The goal is the strain along [010] under uniaxial stress at which AlIn4P5 (Cm) has a band gap of 0.89 eV, to within 0.01 eV. Each run uses PBEsol in GPAW. The available settings are -2.25, -1.5, -0.75 and 0 %. No others can be computed.

At 0 %, the result is 0.98 eV. The value from the first run is too high. That run used an extreme setting, so every remaining setting lies on one side. We try -1.5 % next and get 0.93 eV. A straight line through the last two results points to -2.70 %. The nearest setting we can use is -2.25 %. It gives 0.89 eV. This is within the tolerance. The search ends.